Our goal was a band gap of 2.354 eV, within 0.007 eV, for GaBN2 (Pmm2). The question was which pressure gave this, and we found out by calculation with rev-vdW-DF2 in VASP 6.6.1. We restricted ourselves to 0, 1.5, 3 and 4.5 GPa, because no calculations could be carried out at any other setting.

We started at 1.5 GPa and got 2.308 eV.

Too low. One run did not tell us the direction, so we made a second one at 3 GPa and got 2.357 eV.

The value lay within the tolerance, and the search was complete after two runs.